Calculations with PET-OMAD-S in UPET are used to identify the biaxial strain in the (001) plane that brings the volume per atom of BaZr2PbO6 (P4/mmm) to 14.21 Å³, within 0.02 Å³. Calculations can be performed only at the following settings: -1, -0.5, 0, +0.5 and +1 %.

The starting point is 0 %, which gives 14.41 Å³.

The result so far is too high. The relation that stretching a crystal usually gives it more volume determines the side on which the search continues, and the calculation at −1 % yields 14.20 Å³. This agrees with the target within the tolerance, so no further calculation is required.